The question is at which share of Si replaced by As the lattice parameter c of PdPt3Si4 (Pm) reaches 6.0095 Å, within 0.0020 Å. We answer it with PET-OMat-S calculations in UPET. Keep in mind that calculations are possible at 0, 6.25, 12.5 and 25 % and at no other settings.

We start at 25 % and obtain 6.0262 Å. The first run used a setting at one end of the available range, and its result came out too high. Only settings on one side are left to try, so the next run uses 6.25 %. It gives 5.9973 Å. From a linear estimate through the two most recent runs, the target should lie at about 14.2 %. The next run is at 12.5 %, the nearest available setting, and gives 6.0088 Å. That is close enough to the target, and no further run is needed.